Which of 13 films that contain scandium has a density of states near the Fermi level of 1.03 states/eV per atom, within 0.04 states/eV per atom? The density of states near the Fermi level is calculated for one candidate at a time, with PBE in CP2K 2026.2.

The table below lists the mean nearest-neighbour distance of every candidate, taken from earlier calculations.

```
candidate,crystal structure,film,mean nearest-neighbour distance (Å)
ScN(001),rock salt,13.4 Å,2.2134
Sc3Cd(0001),P6_3/mmc,13.0 Å,3.1296
ScNb2N3(11-20),–,"9 Å, Sc at the surface",2.1555
LaSc2Se3(001),–,"9 Å, Sc at the surface",2.8270
ScZr2C3(001),I4/mmm,6.9 Å,2.2890
MgSc6Al3Ag2(110),–,"7 Å, Ag at the surface",2.9127
MgSc6Zn2Al3(110),–,"7 Å, Zn at the surface",2.9232
ScCu2PS2(100),I4/mmm,7.3 Å,2.3446
ScAg(110),CsCl type,12.0 Å,2.9146
Li5Sc2(110),–,"11 Å, Sc at the surface",3.0245
ScMn2Se3(001),–,"8 Å, Mn at the surface",2.6427
LiSc(0001),–,"10 Å, Sc at the surface",3.0527
YSc2N3(10-10),P-3m1,5.6 Å,2.0332
```

The choice is guided by earlier results for films that contain scandium, which show that those with a larger mean nearest-neighbour distance mostly have a higher density of states near the Fermi level.

The search opens with Sc3Cd(0001). Its density of states near the Fermi level is 1.71 states/eV per atom.

The value is above the target, which points to a smaller mean nearest-neighbour distance. Accordingly, ScMn2Se3(001) (mean nearest-neighbour distance 2.6427 Å) is calculated and gives 0.34 states/eV per atom.

From the last two results, a linear estimate places the target near a mean nearest-neighbour distance of 2.8879 Å. MgSc6Al3Ag2(110), with 2.9127 Å, is the nearest candidate left and gives 0.94 states/eV per atom.

A straight line through the last two results puts the target at a mean nearest-neighbour distance of about 2.9532 Å. Of the remaining candidates, MgSc6Zn2Al3(110) comes nearest (2.9232 Å), and it gives 0.99 states/eV per atom.

MgSc6Zn2Al3(110) meets the target with 0.99 states/eV per atom.